Calculations with PET-OMAD-S in UPET are used, one candidate at a time, to find which of 12 crystals of space group P4/mmm reaches a linear thermal expansion coefficient at 300 K of 8.5 ×10⁻⁶/K, allowing 0.8 ×10⁻⁶/K. The following table gives, for each candidate, the bulk modulus obtained in earlier calculations.

```json
[
  {"candidate": "Li4SeS", "bulk modulus (GPa)": 37.67},
  {"candidate": "RbKBr2", "bulk modulus (GPa)": 14.35},
  {"candidate": "LaSn2Pb", "bulk modulus (GPa)": 53.52},
  {"candidate": "Na4SeS", "bulk modulus (GPa)": 24.96},
  {"candidate": "CaMgS2", "bulk modulus (GPa)": 66.69},
  {"candidate": "GaAlN2", "bulk modulus (GPa)": 228.94},
  {"candidate": "VPt", "bulk modulus (GPa)": 254.30},
  {"candidate": "IrRu", "bulk modulus (GPa)": 344.91},
  {"candidate": "Ti2BeRu", "bulk modulus (GPa)": 161.47},
  {"candidate": "Mg4GeSn", "bulk modulus (GPa)": 44.72},
  {"candidate": "K4SeS", "bulk modulus (GPa)": 18.07},
  {"candidate": "Ti2CuRu", "bulk modulus (GPa)": 160.49}
]
```

Among crystals of space group P4/mmm, a higher bulk modulus has generally gone together with a smaller linear thermal expansion coefficient at 300 K in earlier results, which helps to decide which candidate to try.

The first candidate is GaAlN2, with a calculated linear thermal expansion coefficient at 300 K of 9.7 ×10⁻⁶/K.

That is too high, so a crystal with a higher bulk modulus is chosen next: VPt, whose bulk modulus is 254.30 GPa. It gives 7.9 ×10⁻⁶/K.

This meets the target of 8.5 ×10⁻⁶/K within the tolerance, so this crystal is the match, after two runs.